This section follows a search for the share of Pb replaced by Sn that brings the density of CdPb3Te3Se (Pmmm) to 8.09 g/cm³, with a tolerance of 0.07 g/cm³, based on PBEsol runs in VASP 6.6.1. Runs are available at 0, 16.7, 66.7, 83.3 and 100 % and at no other settings, which means the setting in question can only be one of these.

The search begins at 83.3 %, where the result is 6.95 g/cm³. As the result is too low and the direction of change is not yet known, the next run is placed at 66.7 %, which yields 7.20 g/cm³.

Drawing a straight line through the two most recent points puts the target at roughly 8 %, and the run at 0 %, the nearest available setting, yields 8.13 g/cm³. This lies within the tolerance, so the search ends here after three runs.